For BaTiO3 (cubic perovskite), we search for the biaxial strain in the (111) plane that gives a mean nearest-neighbour distance of 2.144 Å within 0.002 Å, calculating each setting with MACE-MPA-0+D3(BJ) in MACE 0.3.16. Keep in mind that calculations are available only at -2, -1, 0, +1 and +2 %, so the answer has to be one of these settings.

The first run, at 0 %, gives 2.169 Å. So far the result is too high. Recall that stretching a crystal usually moves its atoms apart. Following that, we try -1 % next and obtain 2.156 Å. The linear estimate through the last two runs is about -1.9 %. At -2 %, the nearest setting available, the result is 2.143 Å. At -2 % we obtain 2.143 Å, which is close enough to 2.144 Å. The search took three runs.